This brief looks among 11 crystals that contain fluorine for one with a band gap of 6.559 eV, with a tolerance of 0.200 eV. Runs use HSE06@PBE in GPAW, one candidate at a time. I used structures that had already been relaxed with PBE. For guidance, here is the mean atomic mass of each candidate, known beforehand.

\begin{tabular}{lr}
\hline
candidate & mean atomic mass (u) \\
\hline
CaCdF4 (R-3m) & 38.08 \\
AlF3 (R-3c) & 20.99 \\
CdSnF4 (R-3m) & 51.19 \\
BaLiF3 (cubic perovskite) & 40.25 \\
SbF3 (Fm-3m) & 44.69 \\
Ta3O7F (Cmmm) & 61.26 \\
Mg3CdF8 (Pm-3m) & 28.11 \\
SrCaHf2O4F4 (Pm) & 52.06 \\
NaLi3F4 (Pm-3m) & 14.98 \\
Li2AgF3 (C2/m) & 29.79 \\
KCaCO3F (P-6m2) & 22.60 \\
\hline
\end{tabular}

For crystals that contain fluorine, earlier results show mean atomic mass and band gap mostly moving in opposite directions: a higher mean atomic mass usually means a smaller band gap. I pick candidates accordingly. My first run is for NaLi3F4. The band gap is 9.790 eV. That is too high, so I turn to a crystal with a higher mean atomic mass: CaCdF4, at 38.08 u. It gives 6.270 eV. The result is below the target. Next is Li2AgF3, whose mean atomic mass is lower at 29.79 u. It gives 4.012 eV. Against the rule of thumb, Li2AgF3 moved the value away from the target. The mean atomic mass does not decide everything. Since the value falls short, I move to a lower mean atomic mass and choose AlF3 (20.99 u). The result is 9.887 eV. Fitting a straight line to the last two results gives a mean atomic mass of about 25.97 u. The nearest candidate left is Mg3CdF8, at 28.11 u, which gives 6.661 eV. That puts it within the tolerance of the target, so this is the crystal sought, found after five runs.